The task: among 14 films that contain titanium, find one with an electron affinity of 4.361 eV, give or take 0.090 eV. Each candidate is calculated separately with LDA, using Quantum ESPRESSO. Here is the band gap of each candidate, taken from earlier calculations.

| candidate | crystal structure | film | band gap (eV) |
|---|---|---|---|
| TiZnMoO6(010) | Cm | 7.3 Å | 2.56 |
| HfTiO4(100) | I-4m2 | 7.7 Å | 3.05 |
| MgTi2O5(001) | Cmcm | 4.9 Å | 2.74 |
| TiSiO4(010) | Cmmm | 12.5 Å | 1.04 |
| Sr2ZrTiO6(100) | I4/m | 11.1 Å | 3.07 |
| Ti3O5(001) | Cmcm | 4.9 Å | 0.71 |
| TiO2(010) | Pnma | 5.5 Å | 3.56 |
| Hf3TiO8(010) | Immm | 10.0 Å | 2.22 |
| Sc2TiSiO7(010) | Cm | 12.9 Å | 3.84 |
| Ti3S2O4(001) | – | 9 Å, S at the surface | 0.47 |
| ZrTiO4(100) | I-4m2 | 5.8 Å | 2.59 |
| Hf3Ti2O10(100) | – | 9 Å, Ti at the surface | 1.55 |
| SrTiO3(100) | I4/mcm | 8.2 Å | 2.52 |
| Sr2HfTiO6(100) | I4/m | 11.1 Å | 3.10 |

Among films that contain titanium, a larger band gap has mostly gone with a smaller electron affinity in earlier results, which tells us where to look.

1. We start with TiSiO4(010), which gives 6.906 eV.
2. That's above the target. Next is Sc2TiSiO7(010), whose band gap is larger at 3.84 eV, and it gives 2.720 eV.
3. A straight line through the last two results puts the target at a band gap of about 2.74 eV. Of the remaining candidates, MgTi2O5(001) comes nearest (2.74 eV), and it gives 3.478 eV.
4. A linear estimate from the last two results suggests a band gap of roughly 1.46 eV. We take Hf3Ti2O10(100), whose band gap of 1.55 eV is nearest, and get 4.580 eV.
5. Since the result exceeds the target, the next candidate has a larger band gap. This is Hf3TiO8(010) (2.22 eV), which gives 5.289 eV.
6. This time the rule of thumb failed: Hf3TiO8(010) took us further from the target. The band gap alone does not decide the outcome. Since the result exceeds the target, the next candidate has a larger band gap. This is ZrTiO4(100) (2.59 eV), which gives 4.323 eV.

This crystal meets the target, and we have found it after six runs.